At which biaxial strain in the (001) plane does the strain normal to the plane of Hf2S3O (P2_1) come to -0.8 %, to within 0.2 %? This question is addressed through PET-MAD-S 1.6 calculations carried out in UPET. Only the settings -2.4, -1.2, +1.2 and +2.4 % are open to calculation in the present work.

The initial run was made at -1.2 % and produced 0.9 %.

It is established that a crystal that is stretched in a plane usually gets thinner across it. Given that the value so far is too high, the next setting to examine is +2.4 %, and its result is -1.8 %.

On a straight-line estimate through the last two results, the target lies at about +1.1 %. The next run was therefore made at +1.2 %, the nearest possible setting, and gave -0.9 %.

The result is within the tolerance, so no further runs are required.

For reference, all runs reported so far are summarised in the table below, in order of execution.

| strain (%) | normal strain (%) |
|---|---|
| -1.2 | 0.9 |
| 2.4 | -1.8 |
| 1.2 | -0.9 |